The strain along [001] under uniaxial stress at which AgPt3 (Cmmm) reaches a target volume per atom

This section searches for the strain along [001] under uniaxial stress that brings the volume per atom of AgPt3 (Cmmm) to 15.176 Å³, within 0.004 Å³. All runs use PBEsol in VASP 6.6.1. The calculations are possible at -1.5, -1, -0.5 and 0 % and at no other setting.

We start at 0 % and obtain 15.262 Å³. So far the result is too high. We know that stretching a crystal usually gives it more volume. This points to -1 %, which yields 15.207 Å³. A linear estimate from the last two points puts the target at about -1.56 %. The closest setting available is -1.5 %, and it yields 15.178 Å³. This meets the target of 15.176 Å³ within the tolerance, and the search finishes after three runs.